Goal: among 9 crystals with the rock-salt structure, find one with an elastic constant C12 of 82 GPa (tolerance 3 GPa). Each candidate is calculated separately in UPET at the PET-OMAD-S level. Known volume per atom values for the candidates, from earlier calculations:

<table>
<tr><th>candidate</th><th>volume per atom (Å³)</th></tr>
<tr><td>GeTe</td><td>25.7</td></tr>
<tr><td>PbO</td><td>17.4</td></tr>
<tr><td>SnS</td><td>23.6</td></tr>
<tr><td>SnPb</td><td>30.2</td></tr>
<tr><td>GeS</td><td>19.0</td></tr>
<tr><td>SrTe</td><td>36.1</td></tr>
<tr><td>BN</td><td>5.3</td></tr>
<tr><td>GeSe</td><td>21.5</td></tr>
<tr><td>TaAs</td><td>17.7</td></tr>
</table>

Among crystals with the rock-salt structure, a larger volume per atom mostly goes with a lower elastic constant C12, according to earlier results. The choice follows this.

For SrTe, taken first, the elastic constant C12 is 8 GPa. The result is below target. Next comes SnPb, whose volume per atom is smaller at 30.2 Å³, and it gives 16 GPa. To bring the value up, SnS is chosen (volume per atom 23.6 Å³, smaller). Result: 18 GPa. The result lies below the target. The next candidate therefore has a smaller volume per atom: TaAs, at 17.7 Å³, which gives 81 GPa. Match found. The search ends with this crystal.